The density of MoN (P6_3/mmc) as the biaxial strain in the (0001) plane is varied

This section finds the biaxial strain in the (0001) plane that gives MoN (P6_3/mmc) a density of 9.544 g/cm³, within 0.020 g/cm³. All runs used PET-OMAD-S as implemented in UPET. Only -2.4, -1.6, -0.8 and 0 % are available as settings for the runs.

The run at -1.6 % gives 9.501 g/cm³. It is known that stretching a crystal usually lowers its density. The result so far was too low, so the next setting was -2.4 %. This gave 9.601 g/cm³. No setting met the tolerance. The target of 9.544 g/cm³ lies between the results for -2.4 % and -1.6 %, which are neighbouring settings, but neither result is close enough. The closest is -1.6 %, with 9.501 g/cm³. A straight line between the two results reaches the target at about -1.94 %.